Here the target is a volume per atom of 19.637 Å³ for Na2CuP (Cmcm), within 0.030 Å³, and the quantity we vary is the strain along [100] under uniaxial stress. Calculations are done with PBEsol in VASP. Keep in mind that calculations are available only at -1.2, 0, +1.2 and +2.4 %, so the answer has to be one of these settings.

At 0 %, the first calculation yields 19.241 Å³. So far the result is too low. Recall that stretching a crystal usually gives it more volume. Following that, we try +1.2 % next and obtain 19.437 Å³. From the last two runs, a linear estimate gives roughly +2.4 %. The closest available choice is +2.4 %, where we find 19.624 Å³. That is within the tolerance, which ends the search after three runs.